Which of 16 crystals of space group R3m had a minimum direct gap of 4.756 eV, within 0.100 eV? We calculated one candidate after another with HSE06 in VASP. The geometries used here came from an earlier relaxation with PBE.

The known mean atomic mass of all candidates is given below.

| candidate | mean atomic mass (u) |
|---|---|
| Mg2Zn3Se5 | 63.96 |
| Mg2SeS | 39.91 |
| Al3Ga2As5 | 59.50 |
| BaMgTeSe | 92.05 |
| Ga7As2P5 | 56.63 |
| InAlSb2 | 96.33 |
| CdSnTeS | 97.69 |
| BaTiO3 | 46.64 |
| Al4InP5 | 37.76 |
| Cu3TeS3Cl | 56.23 |
| MgSiN2 | 20.10 |
| MgZn3HgTe5 | 105.90 |
| Mg2AsCl | 39.75 |
| GeTe | 100.11 |
| MgPbSeS | 85.63 |
| Ca2TiSnO6 | 34.27 |

Among crystals of space group R3m, earlier results had shown that the minimum direct gap was mostly smaller where the mean atomic mass was higher. We used this to pick candidates.

We started with CdSnTeS, which gave 2.082 eV. Too low: the next choice was Ca2TiSnO6, whose mean atomic mass was lower at 34.27 u. The result was 4.733 eV. It met the target of 4.756 eV, so no further crystals were examined.